### Which of the crystals of the CsCl type that contain silver has the wanted maximum zone-centre phonon frequency without LO shift?

In this part we want to find which of 10 crystals of the CsCl type that contain silver has a maximum zone-centre phonon frequency without LO shift of 164.85 cm⁻¹, within 4.00 cm⁻¹. The maximum zone-centre phonon frequency without LO shift is calculated for one candidate at a time with PET-MAD-S 1.6 in UPET 0.3.1.

For every candidate the mean atomic mass is already known, and we list it here.

```
candidate  mean atomic mass (u)
MgAg                      66.09
LuAg                     141.42
LaAg                     123.39
ScAg                      76.41
YAg                       98.39
ZnAg                      86.62
AgRu                     104.47
LiAg                      57.41
GaAg                      88.80
CdAg                     110.14
```

Our choice was guided by earlier results for crystals of the CsCl type that contain silver, where those with a higher mean atomic mass mostly have a lower maximum zone-centre phonon frequency without LO shift.

We started with CdAg, which gives 128.24 cm⁻¹. The value is below the target, so we picked YAg, which has a lower mean atomic mass (98.39 u). Its result is 115.64 cm⁻¹. With YAg the value moved the wrong way, even though the rule of thumb said otherwise. The mean atomic mass alone does not settle it, so we went on. Being below the target, this calls for a candidate with a lower mean atomic mass. ScAg, at 76.41 u, gives 162.42 cm⁻¹. This crystal fits the target of 164.85 cm⁻¹, and the search ends after three runs.